Problem: at which pressure does the Young's modulus of BaSe (rock salt) reach 62.2 GPa, within 0.5 GPa? Calculations with PBEsol in Quantum ESPRESSO answer this. At settings other than 0, 1, 2 and 4 GPa, no runs are possible.

Starting at 0 GPa, the result is 58.3 GPa. Result of the first run: too low, at an extreme setting. That leaves the settings on one side only. Next: 2 GPa, which gives 63.8 GPa. The straight line through the last two points meets the target near 1.4 GPa. Next, then, is 1 GPa, with 61.2 GPa. Final answer: none of the settings works. The results for 1 GPa and 2 GPa, two neighbouring settings, bracket the target of 62.2 GPa, but both lie outside the tolerance. The best is 1 GPa, with 61.2 GPa. Linear interpolation reaches the target at roughly 1.4 GPa.